# Tuning the minimum direct gap of WMoS4 (single layer) by strain along the line at right angles to a shortest lattice vector under uniaxial stress

Calculations with HSE06@PBE, done in GPAW, are used to find the strain along the line at right angles to a shortest lattice vector under uniaxial stress at which the minimum direct gap of WMoS4 (single layer) comes to 2.31 eV, within a tolerance of 0.02 eV. Structural relaxation was done beforehand, with PBEsol. For reference, the available settings are 0, +1.5, +3 and +6 %, and no others.

The first run, at 0 %, gives 2.38 eV. A value above the target at the outermost setting leaves settings on one side only. The next, +3 %, yields 2.22 eV. The last two points define a straight line that meets the target at about +1.3 %. At +1.5 %, the closest available setting, the value is 2.31 eV. The value is now close enough to 2.31 eV, and the search ends after three runs.